Data on BaTe (rock salt): band gap versus biaxial strain in the (001) plane

Calculations with WC in ABINIT were used to determine at which biaxial strain in the (001) plane the band gap of BaTe (rock salt) comes to 1.387 eV, within 0.008 eV. The calculations start from structures that had already been relaxed with PBEsol. Runs are available at -2, -1, 0, +1 and +2 % and at no other settings, which means the setting in question can only be one of these.

The search begins at 0 %, where the result is 1.372 eV. Since the value is too low and one run cannot indicate the direction, a second calculation is carried out at +2 %, with a result of 1.410 eV. From a straight line through the last two runs, the target should be reached at about +0.8 %. The next run is therefore made at +1 %, the nearest setting available, and gives 1.391 eV. That is close enough to 1.387 eV to fall within the tolerance, and no further runs were needed.